To locate the number of layers that brings the band gap of MoTe2 (P6_3/mmc) to 1.40 eV (tolerance 0.02 eV), we carried out a series of HSE06@PBE calculations with GPAW 26.7.0. Structural relaxation had been carried out beforehand using rev-vdW-DF2. Calculations are available only at the following settings: 1, 2, 3 and 4 layers.

The search started at 1 layer with a result of 1.66 eV. Since the initial calculation was performed at the extreme setting and already exceeded the target, the search could continue in one direction only. The setting 3 layers was examined next and yielded 1.28 eV.

The results at 1 layer and 3 layers bracket the target. A run at the intermediate setting 2 layers gives 1.40 eV. With the target of 1.40 eV reproduced within the tolerance, the search is complete.